Which of 13 crystals of space group Pmmm that contain germanium comes to a volume per atom of 18.905 Å³, within 0.700 Å³, is found by calculating the candidates one after another with r2SCAN in VASP.

The mean atomic mass of every candidate is already known and is listed in the table below.

| candidate | mean atomic mass (u) |
|---|---|
| Ti3VSi2Ge2 | 49.5 |
| W3GeO8 | 62.7 |
| Si2GeSnO8 | 31.3 |
| SiGe3O8 | 31.2 |
| HfTi3Si2Ge2 | 65.4 |
| Zr2SiGeTe8 | 108.7 |
| Zr2SiGe | 70.8 |
| Ti2V2Si3Ge | 44.3 |
| HfSiGe2O8 | 40.0 |
| Ge3SnTe4 | 105.9 |
| Hf2SiGe | 114.4 |
| Ge3SnS4 | 58.1 |
| SiGe2SnO8 | 35.0 |

In earlier results for crystals of space group Pmmm that contain germanium, the mean atomic mass and the volume per atom have mostly risen together, so that a higher mean atomic mass meant a larger volume per atom. The search follows this trend. The first candidate is Ti3VSi2Ge2, whose volume per atom comes out at 14.839 Å³. The last result lies below the target, which calls for a higher mean atomic mass. The candidate HfTi3Si2Ge2, at 65.4 u, yields 16.039 Å³. Following a straight line through the latest pair of results gives a mean atomic mass of about 103.4 u. At 105.9 u, Ge3SnTe4 is the closest candidate left, and it gives 28.043 Å³. A straight line through the last two results puts the target at a mean atomic mass of about 75.1 u. Of the candidates left, Zr2SiGe comes nearest (70.8 u), and it gives 18.849 Å³. This result is within the tolerance, and so this crystal is the answer to the search.